# Searching crystals of space group P2_1/c for a chosen band gap

In this example, the question is which of 10 crystals of space group P2_1/c has a band gap of 1.5 eV, within 0.1 eV. We calculate the band gap for one candidate at a time, using rev-vdW-DF2 in VASP.

Before we start, let's look at the formation energy of each candidate, as found in earlier calculations.

| candidate | formation energy (eV/atom) |
|---|---|
| MoO3 | −2.11 |
| AuCl3 | −0.39 |
| Ge5O6 | −1.48 |
| GeSnSe2 | −0.36 |
| Ge3Cl8 | −0.87 |
| Pb3O4 | −1.12 |
| Si5O6 | −1.99 |
| PdSeS | −0.30 |
| Sn5O6 | −1.55 |
| PdPtTe4 | −0.28 |

Among crystals of space group P2_1/c, those with a higher formation energy have mostly shown a smaller band gap in earlier results. That rule guides the choice here.

Starting with PdSeS, the calculation yields 0.0 eV.

Because the result is too low, we choose Ge5O6, whose formation energy of −1.48 eV/atom is lower. Its result is 2.1 eV.

Next, we draw a straight line through the last two results. It meets the target near a formation energy of −1.14 eV/atom, so we take Pb3O4, the closest remaining candidate at −1.12 eV/atom, and get 2.0 eV.

The value lies above the target. A crystal with a higher formation energy is therefore next: Ge3Cl8, whose formation energy is −0.87 eV/atom. It gives 1.5 eV.

This crystal matches the target, which ends the search after four runs.